**CuRh2O4 (spinel): setting the lattice parameter a by adjusting the pressure**

The aim was a lattice parameter a of 8.420 Å for CuRh2O4 (spinel), within 0.008 Å, by adjusting the pressure. All runs were PBEsol calculations in Quantum ESPRESSO. We can run at 0, 3, 6 and 9 GPa, but not at anything in between or beyond those.

At 6 GPa, the starting point, the result was 8.395 Å. Because pressure usually shortens the lattice parameters, a value that is too low tells you which side of the range to search. I therefore went to 3 GPa and got 8.434 Å. None of the available settings gets within the tolerance. The target of 8.420 Å sits between the results for 3 GPa and 6 GPa, adjacent settings, and the better of them is 3 GPa with 8.434 Å. A linear interpolation suggests the target would be reached at about 4.1 GPa.